The question was at which biaxial strain in the (001) plane the in-plane stress of ZrVSiGe (Pmm2) reaches 2.93 GPa, within 0.60 GPa. I answered it with vdW-DF-cx calculations in SIESTA 5.4.2. For the setting itself, the options are limited to -2.4, -1.2, +1.2 and +2.4 %.

I started at -2.4 %, which gave -5.80 GPa. With the current value too low, and given that more stretching needs more tensile stress, the sensible next step was +1.2 %. It produced 2.94 GPa. With that, the target of 2.93 GPa is met within the tolerance, and the search is done.